The aim was to find the biaxial strain in the (0001) plane at which the density of Mg4TeSeS2 (P3m1) reached 2.869 g/cm³, within 0.003 g/cm³. This was answered with PBEsol calculations in SIESTA 5.4.2. Only the settings -2, -1, 0, +1 and +2 % were available for the runs.

A first run at 0 % gave 2.899 g/cm³.

The next setting, +1 %, was chosen on the side indicated by the fact that stretching a crystal usually lowers its density, as the value so far was too high. It gave 2.878 g/cm³.

This moved toward the target without reaching it, so the search went further, to +2 %, which gave 2.862 g/cm³.

Neither +1 % nor +2 %, adjacent among the available settings, gave a result within the tolerance, although 2.869 g/cm³ lay between their results. Interpolating linearly between the two suggested about +1.6 %. The better result came from +2 %, with 2.862 g/cm³.

A record of all runs, in the order in which they were performed, is given below.

```
strain (%)	density (g/cm³)
0	2.899
1	2.878
2	2.862
```